This search determines the share of As replaced by P that brings the density of Al2SbAs (P3m1) to 3.905 g/cm³ (tolerance 0.020 g/cm³). Each run is a PBE calculation in the unnamed plane-wave code. Runs are available only at 0, 33.3, 66.7 and 100 %.

The first run, at 100 %, gives 3.406 g/cm³. The first result, obtained at the outermost setting, is under the target. All remaining settings therefore lie in one direction, and the next run, with 33.3 %, gives 3.740 g/cm³.

From the last two runs, a straight line places the target at roughly 0 %, so the nearest available setting, 0 %, is run next and gives 3.894 g/cm³. The result matches the target of 3.905 g/cm³ within the tolerance, so the search stops after three runs.